Calculations with PBE in VASP 6.6.1 were made, one candidate at a time, to find which of 13 crystals of space group P6_3/mmc had a maximum zone-centre phonon frequency without LO shift of 406.9 cm⁻¹ within 20.0 cm⁻¹.

The mean atomic mass of each candidate was already known and is listed below.

| candidate | mean atomic mass (u) |
|---|---|
| YCuO2 | 46.11 |
| ScN | 29.48 |
| ScAgO2 | 46.21 |
| Nb2SnC | 79.13 |
| NaCuAs | 53.82 |
| MgSn3 | 95.11 |
| YAgO2 | 57.19 |
| Al3Ir | 68.29 |
| Mn3Ir | 89.26 |
| CsCaBr3 | 82.54 |
| CsMgBr3 | 79.39 |
| YAuO2 | 79.47 |
| PbClF | 87.22 |

The choice was guided by earlier results for crystals of space group P6_3/mmc, in which a higher mean atomic mass mostly went with a lower maximum zone-centre phonon frequency without LO shift. For YAgO2, the first candidate, the maximum zone-centre phonon frequency without LO shift came out as 621.4 cm⁻¹. This was too high, so a crystal with a higher mean atomic mass came next: CsMgBr3, whose mean atomic mass was 79.39 u. It gave 309.4 cm⁻¹. By a straight line through the last two points, the target lay at a mean atomic mass of about 72.45 u. Among the remaining candidates Al3Ir was nearest (68.29 u) and gave 398.6 cm⁻¹. This crystal met the target within the tolerance, so the search ended here.